Target degree of spin polarisation near the Fermi level in crystals that contain vanadium

The search looks among 8 crystals that contain vanadium for one with a degree of spin polarisation near the Fermi level of 33.4 % ± 3.0 %. Candidates are calculated one by one with rVV10 in the unnamed plane-wave code.

The candidates and their volumes per atom, as obtained in earlier calculations, are as follows.

```json
[
  {"candidate": "VFeSe2S2", "structure": "P-6m2", "volume per atom (Å³)": 18.562},
  {"candidate": "ZrVTe2S2", "structure": "P-6m2", "volume per atom (Å³)": 22.979},
  {"candidate": "VMoBr6", "structure": "P-31m", "volume per atom (Å³)": 27.975},
  {"candidate": "ScVBr6", "structure": "P-31m", "volume per atom (Å³)": 29.336},
  {"candidate": "VS2", "structure": "CdI2 type", "volume per atom (Å³)": 17.667},
  {"candidate": "VCrS4", "structure": "P-6m2", "volume per atom (Å³)": 17.253},
  {"candidate": "V2Pb2Te5", "structure": "P-3m1", "volume per atom (Å³)": 30.401},
  {"candidate": "VCr2Te4Se2", "structure": "C2/m", "volume per atom (Å³)": 24.807}
]
```

Earlier results show a trend for crystals that contain vanadium. Those whose volume per atom is larger mostly have a higher degree of spin polarisation near the Fermi level, and this guides the selection.

1. Candidate 1, VCr2Te4Se2, yields 51.2 %.
2. The result exceeds the target. Moving to a smaller volume per atom, we take ZrVTe2S2 (22.979 Å³), which gives 30.8 %.

This is the crystal the search was looking for.